## Target formation energy among crystals of space group P4/mmm

Which of 11 crystals of space group P4/mmm has a formation energy of -2.357 eV/atom, within 0.090 eV/atom? Candidates are calculated one at a time with RPA@r2SCAN in VASP. Before these calculations, the structures were relaxed with r2SCAN.

For all candidates, the mean atomic mass is known in advance, as listed below.

```
candidate,mean atomic mass (u)
In2AsP,84
CaCrO2,31
HfSnPb2O6,81
SrCdO2,58
AlCu2Mo,63
Al4Ni3Rh,48
TaAl2Cu,75
CaCdO2,46
MgCdO2,42
Pt2B,134
CaHgF4,53
```

For crystals of space group P4/mmm, earlier results link the mean atomic mass to the formation energy. Those with a higher mean atomic mass mostly have a higher formation energy. The search makes use of this trend.

The search starts with Pt2B, which gives -0.052 eV/atom. Too high a result calls for a lower mean atomic mass. The candidate TaAl2Cu, at 75 u, gives -0.265 eV/atom. Since the value is too high, CaCrO2 is taken next for its lower mean atomic mass of 31 u. The result is -2.398 eV/atom. The crystal therefore meets the target. No further candidates were examined.